Goal: find the biaxial strain in the (100) plane at which the volume per atom of B3As2P (Imm2) reaches 13.172 Å³, within 0.030 Å³. Calculated with r2SCAN in VASP. We can compute at 0, +0.8, +1.6 and +2.4 % and at no other settings.

Started at 0 %. Result: 12.979 Å³. Value too low at this point. Stretching a crystal usually gives it more volume, so we try +0.8 % next. The run gives 13.165 Å³. Close enough to 13.172 Å³. Search done after two runs.